Finding the pressure that gives Gd2WSiO8 (I-4) a chosen mean nearest-neighbour distance

The task is to find the pressure at which Gd2WSiO8 (I-4) has a mean nearest-neighbour distance of 1.8419 Å, within 0.0008 Å. The calculations use SevenNet-0+D3(BJ) in SevenNet. The available settings are limited to 0, 2, 4 and 8 GPa.

The first run is at 0 GPa and gives 1.8498 Å. So far the value is too high. It is known that pressure usually brings the atoms closer together. This points to 2 GPa as the next setting. The result is 1.8456 Å. The linear estimate from the last two runs is about 3.8 GPa. The next run uses the nearest available setting, 4 GPa, and gives 1.8417 Å. This lies within the tolerance. The search ends after three runs.

The table lists each run described above, in order.

<table>
<tr><th>pressure (GPa)</th><th>mean nearest-neighbour distance (Å)</th></tr>
<tr><td>0</td><td>1.8498</td></tr>
<tr><td>2</td><td>1.8456</td></tr>
<tr><td>4</td><td>1.8417</td></tr>
</table>